# Search for a target substitution energy among antimony-doped crystals

Among 10 antimony-doped crystals, a crystal with a substitution energy of 1.17 eV, within 0.20 eV, was sought by calculating the substitution energy of one candidate after another with PET-OMat-S in UPET. Values of the distance to the site's neighbours from earlier calculations are available for all candidates and are given in the table.

```
candidate,crystal structure,defect,mean distance to neighbours (Å)
ZnHgS2,R3m,"Sb-doped, cell of 28 atoms",2.68
B2TeS2,I4_1md,"Sb-doped, cell of 30 atoms",2.32
SiC,zinc blende,"Sb-doped, cell of 32 atoms",2.09
MgHg4S5,R3m,"Sb-doped, cell of 30 atoms",2.66
Si2SnN4,Pm,"Sb-doped, cell of 28 atoms",1.98
GeSiC2,P-4m2,"Sb-doped, cell of 32 atoms",2.10
MgF2,rutile,"Sb-doped, +1.5% biaxial strain in the (001) plane, cell of 24 atoms",2.33
AuSn2,Pbca,"Sb-doped, cell of 24 atoms",2.88
Si3Ge5Sn3C,P3m1,"Sb-doped, cell of 36 atoms",2.70
Si6GeSn5,P3m1,"Sb-doped, cell of 36 atoms",2.71
```

In earlier results for antimony-doped crystals, the substitution energy mostly falls as the distance to the site's neighbours rises, and this relation guided which candidate came next.

1. The search begins with Sb-doped Si6GeSn5, which gives 0.44 eV.
2. Too low a value calls for a smaller distance to the site's neighbours, so Sb-doped MgHg4S5, with 2.66 Å, follows and gives 0.65 eV.
3. Since the value falls short of the target, the next candidate is Sb-doped MgF2, whose distance to the site's neighbours is smaller at 2.33 Å. Its result is 7.06 eV.

The search ended without a match. Taken together, the results and the rule that guided the search place the sought crystal at a distance to the site's neighbours between 2.33 Å and 2.66 Å, yet none of the remaining candidates falls within that interval. The closest value obtained was that of Sb-doped MgHg4S5, at 0.65 eV.